## Finding the pressure that gives PbSe (rock salt) the wanted longitudinal speed of sound

Here's a search for the pressure at which PbSe (rock salt) has a longitudinal speed of sound of 3.812 km/s (tolerance 0.020 km/s). All runs are PBEsol, done in VASP. Only 0, 2, 4, 6 and 8 GPa are available as settings for the runs, so intermediate values can't be checked directly.

At 2 GPa, the first calculation comes out at 3.479 km/s. Too low. With only one point it isn't clear which way to move, so I tried 6 GPa next and got 3.723 km/s. A straight line through the last two runs hits the target at about 7.5 GPa. The nearest setting available is 8 GPa, which gives 3.818 km/s. Good enough, as it's inside the tolerance, and the search ends there.

Below is the full list of runs, in the same order as they were carried out.

```
pressure (GPa)	longitudinal speed of sound (km/s)
2	3.479
6	3.723
8	3.818
```